**Searching crystals that contain nitrogen for a target elastic constant C11**

We look for a crystal with an elastic constant C11 of 291.2 GPa, give or take 10.0 GPa, among 12 crystals that contain nitrogen. The elastic constant C11 is computed for one candidate after another, with PET-OMat-S in UPET 0.3.1.

We already have the formation energy for all candidates from earlier calculations. Here they are:

| candidate | structure | formation energy (eV/atom) |
|---|---|---|
| YScAl2N4 | R3m | -1.3888 |
| AlCuBrN | R3m | 0.0251 |
| Ti2AlN | P6_3/mmc | -1.2030 |
| ZnGeN2 | I-42d | -0.2448 |
| ZrHf2TiN4 | I4/mmm | -1.7837 |
| Al2PN | P-3m1 | -0.2811 |
| Lu3InN4 | P4/mmm | -1.3905 |
| NaTiNCl | R3m | -1.2385 |
| TiNbRuN3 | P3m1 | -0.7113 |
| Mn6Co2CN | P4/mmm | -0.0764 |
| ZrHfN2 | R3m | -1.5045 |
| YGaN2 | R-3m | -0.8193 |

Earlier results for crystals that contain nitrogen show that those with a higher formation energy mostly have a lower elastic constant C11, which helps choose where to look next.

The first candidate is AlCuBrN, and its elastic constant C11 comes out as 115.9 GPa. Too low a value calls for a lower formation energy. The candidate YGaN2, with -0.8193 eV/atom, is calculated next and gives 286.2 GPa. This crystal meets the requirement, which finishes the search after two runs.